At which share of Se replaced by Te does the lattice parameter b of ZrHfSe2S2 (single layer) reach 6.6147 Å? We allow a tolerance of 0.0070 Å and find the answer with PET-MAD-S 1.6 calculations in UPET. Before we look for an answer, keep in mind that calculations can only be run at a fixed set of settings, namely 0, 25, 50, 75 and 100 %.

We begin at 25 %. This first run gives 6.5015 Å.

The result is lower than we want, but one run cannot tell us the direction to take. We therefore make a second run at 50 %, which gives 6.5330 Å.

The value moved toward the target without reaching it. The next run goes further, to 75 %, and gives 6.5767 Å.

The last two runs define a straight line, and that line reaches the target near 97 %. The closest setting on offer is 100 %. It gives 6.6099 Å.

This is close enough to the target of 6.6147 Å, so the search ends after four runs.

The table below lists every run described above, in the order in which it was made.

| share replaced (%) | b (Å) |
|---|---|
| 25 | 6.5015 |
| 50 | 6.5330 |
| 75 | 6.5767 |
| 100 | 6.6099 |